The biaxial strain in the (001) plane at which the volume per atom of Ga4As3P (I-42m) reaches 22.84 Å³ within 0.06 Å³ is sought. It is determined by GFN1-xTB calculations with tblite. Runs are restricted to -4.5, -3, -1.5 and 0 %, and no other settings can be used.

A first run is made at 0 %, giving 23.59 Å³. It is known that stretching a crystal usually gives it more volume. With the current value too high, -3 % was therefore chosen next, and 22.83 Å³ was obtained. The target of 22.84 Å³ is thus met within the tolerance, and the search is concluded after two runs. Interpolating between the runs, a value of exactly 22.84 Å³ is expected at about -2.96 %.